### Thickness of a film with (110) faces required for a target electron affinity in ZnSe (zinc blende)

This section finds, by PBE calculations in GPAW 26.7.0, the thickness of a film with (110) faces at which the electron affinity of ZnSe (zinc blende) comes within 0.02 eV of 3.73 eV. The crystal structures were relaxed beforehand with PBEsol. Calculations are available only at 6, 10, 13.9 and 17.9 Å.

The search begins at 6 Å with a result of 3.59 eV.

The value from the first run, taken at the outermost setting, was too low. This left one side of the range open, and 13.9 Å was tried next, with the result 3.85 eV.

The target is bracketed by the runs at 6 Å and 13.9 Å. A run at 10 Å, in between, yields 3.73 eV.

The deviation from the target 3.73 eV is within the tolerance, so the search stops here.

All runs described above are listed below in the order in which they were carried out.

| thickness (Å) | electron affinity (eV) |
|---|---|
| 6 | 3.59 |
| 13.9 | 3.85 |
| 10 | 3.73 |